For TaN (WC type), which strain along [0001] under uniaxial stress gives a minimum optical phonon frequency of 513 cm⁻¹, within 3 cm⁻¹? We answer this with calculations in the unnamed plane-wave code, using r2SCAN. A run may be requested at 0, +1.2, +2.4 and +3.6 %, but not at any other setting.

We begin at 0 %, which gives 530 cm⁻¹. With the first setting already at the limit of the range and its result too high, every remaining candidate lies on one side. Next in line is +1.2 %, with a result of 519 cm⁻¹.

From the last two runs, a linear estimate places the target near +1.9 %. The run at +2.4 %, the nearest available, yields 506 cm⁻¹. No available setting meets the tolerance. The neighbouring settings +1.2 % and +2.4 % give results on either side of 513 cm⁻¹, and the closest is +1.2 %, at 519 cm⁻¹. Interpolating linearly between them, the target would be reached at roughly +1.8 %.

The table below lists every run described above, in the order in which it was carried out.

\begin{tabular}{lr}
\hline
strain (\%) & min. optical phonon at Γ (cm⁻¹) \\
\hline
0 & 530 \\
1.2 & 519 \\
2.4 & 506 \\
\hline
\end{tabular}